The aim is a volume per atom of 13.735 Å³ for ZrNbPb2O6 (P4/mmm), within 0.010 Å³, by changing the strain along [110] under uniaxial stress. Each setting was calculated with PBEsol, using VASP. Keep in mind that we can only run the calculations at -1.5, 0, +1.5 and +3 %, so the answer has to be one of those settings.

At 0 %, the starting point, the result is 13.706 Å³. The current result is too low, and stretching a crystal usually gives it more volume. Putting those two together, the next setting to try was +1.5 %. It gave 13.762 Å³. Neither 0 % nor +1.5 % gives a value within the tolerance, although the target of 13.735 Å³ lies between their results and they are adjacent settings. The closest is +1.5 %, with 13.762 Å³. A linear estimate places the target at about +0.8 %.